At which share of Se replaced by Te does the lattice parameter a of Pb2SeS (R-3m) come to 7.671 Å, to within 0.003 Å? We answer this question with PET-OMat-S calculations in UPET. Calculations are available only at the following settings: 0, 25, 50, 75 and 100 %.

We begin at 25 %, which yields 7.526 Å. This value is too low. One run alone cannot show which way to go, so we next calculate at 75 %, with the result 7.665 Å. We have moved the right way but have not yet gone far enough. A run at 100 % gives 7.673 Å. This value is close enough to 7.671 Å, and the search is complete after three runs. For reference, interpolation between the runs gives about 93.8 % as the setting for exactly 7.671 Å.